Searching crystals that contain platinum for a target density of states near the Fermi level

Which of these 14 crystals that contain platinum has a density of states near the Fermi level of 1.2 states/eV per atom, within 0.1 states/eV per atom? We find out by running PBEsol+SOC in VASP 6.6.1 on one candidate at a time. The structures we start from come out of an earlier relaxation with r2SCAN, not with the method used here.

The mean atomic mass is known for each crystal, and we list it below:

```
candidate      structure  mean atomic mass (u)
CoPtSi      half-Heusler                  94.0
CoPtH6               R-3                  32.5
VPt            CsCl type                 123.0
LiPt8             I4/mmm                 174.2
NiPdPt2Si4            Pm                  83.5
MnCo5Pt2          I4/mmm                  92.5
NbCu2Pt           P4/mmm                 103.8
TaPt           CsCl type                 188.0
TaPt6Mo            P-6m2                 180.9
NbPtMo2           P4/mmm                 120.0
NbPtRu2           P4/mmm                 122.5
NiPt           CsCl type                 126.9
NbPt           CsCl type                 144.0
PdPtSi      half-Heusler                 109.9
```

We lean on a trend from earlier results. In crystals that contain platinum, the ones with a higher mean atomic mass mostly show a higher density of states near the Fermi level, and that tells us where to look. We try VPt first and find 1.7 states/eV per atom. That is too high, so we pick a crystal with a lower mean atomic mass: MnCo5Pt2, at 92.5 u, which gives 1.2 states/eV per atom. This crystal meets 1.2 states/eV per atom, and we need to look no further.